**Finding the biaxial strain in the (001) plane that gives Ba2TiSi2O8 (P4bm) a chosen density**

For Ba2TiSi2O8 (P4bm), which biaxial strain in the (001) plane gives a density of 4.130 g/cm³? Within 0.010 g/cm³ is close enough. Calculations with MACE-MPA-0 in MACE 0.3.16 will tell. Bear in mind that the runs are limited to 0, +1.5, +3 and +4.5 %.

At +3 %, the starting point, the value is 4.107 g/cm³. The result so far is too low. Physics gives a guide here: stretching a crystal usually lowers its density. Following it, we choose 0 % and obtain 4.241 g/cm³. Since the target falls between the values at 0 % and +3 %, we pick +1.5 % next. It yields 4.173 g/cm³. The search ends without a match. Results for the neighbouring settings +1.5 % and +3 % bracket 4.130 g/cm³, but neither is close enough. We keep +3 %, which gives 4.107 g/cm³. A straight line between them meets the target near +2.5 %.